**Tuning the elastic constant C11 of GaBP2 (R3m) through the biaxial strain in the (0001) plane**

I looked for the biaxial strain in the (0001) plane at which GaBP2 (R3m) has an elastic constant C11 of 193.93 GPa, within 2.00 GPa. The runs used PBE+D3(BJ) in Quantum ESPRESSO 7.5. We can only run it at 0, +1, +2 and +3 %.

The starting point was 0 %, which gave 208.92 GPa. The value from the first run was too high, and that run already used an extreme setting. So the search can only go one way. +1 % comes next and gives 195.13 GPa. This lies within the tolerance of the target. The search took two runs.